At what share of Ag replaced by Zn does YAg (CsCl type) reach a lattice parameter c of 6.142 Å, to within 0.005 Å? Calculations with PET-OMAD-S in UPET can settle this. For this one, runs can be done at 0, 33.3, 66.7 and 100 % and nowhere in between.

I started at 100 %, which gives 6.099 Å.

Too low on the first try, and that try was already at one end of the range. So the remaining candidates all lie on one side, and the next run uses 66.7 %, giving 6.140 Å.

That meets the target within the tolerance, and the search ends here.